Selecting crystals of space group P4_2/mmc by minimum optical phonon frequency

Goal: find, among 9 crystals of space group P4_2/mmc, a crystal whose minimum optical phonon frequency is within 3.00 cm⁻¹ of 148.79 cm⁻¹. The minimum optical phonon frequency of each candidate is calculated separately with r2SCAN in VASP. The table below lists the volume per atom of every candidate, taken from earlier calculations.

| candidate | volume per atom (Å³) |
|---|---|
| CuSe | 20.9 |
| PtTe | 26.5 |
| PtS | 18.7 |
| PdO | 12.5 |
| TiH | 9.9 |
| PtSe | 21.7 |
| CuS | 17.8 |
| ZrH | 13.1 |
| CuO | 10.8 |

Earlier results show a trend for crystals of space group P4_2/mmc. Those whose volume per atom is larger mostly have a lower minimum optical phonon frequency, and this guides the selection. For PtS, the first candidate, the minimum optical phonon frequency comes out at 108.03 cm⁻¹. That is too low, so a crystal with a smaller volume per atom comes next: ZrH, with a volume per atom of 13.1 Å³. It gives 150.37 cm⁻¹. With this result the crystal in question is found, after two runs.